We want to know the share of Nb replaced by V for which the lattice parameter c of TaNbN (Cm) comes to 4.8389 Å within 0.0100 Å. Calculations with r2SCAN, carried out in VASP, will tell us. Only 0, 33.3, 66.7 and 100 % are available as settings for the runs, and any answer must be chosen from among them.

Our first run is at 100 %, and it comes out at 4.7621 Å.

Run one took an extreme setting and fell short. Settings on one side are all that is left. Trying 66.7 % gives 4.8346 Å.

The result is within the accepted tolerance, so we can stop.